The biaxial strain in the (001) plane at which the mean nearest-neighbour distance of CsF (rock salt) reaches 2.9580 Å, within 0.0020 Å, is sought by calculations with PBEsol in Quantum ESPRESSO 7.5. Calculations can be carried out at 0, +0.75, +1.5 and +2.25 % and at no other settings.

A first run is made at +2.25 % and gives 2.9357 Å.

The first run was made at one end of the available settings, and its value was too low. Only settings on one side remain, so +1.5 % was run next. It gave 2.9474 Å.

A linear estimate from the last two runs places the target at about +0.82 %. The run is made at +0.75 %, the nearest available setting, and gives 2.9593 Å.

The tolerance is met, and the search is concluded after three runs.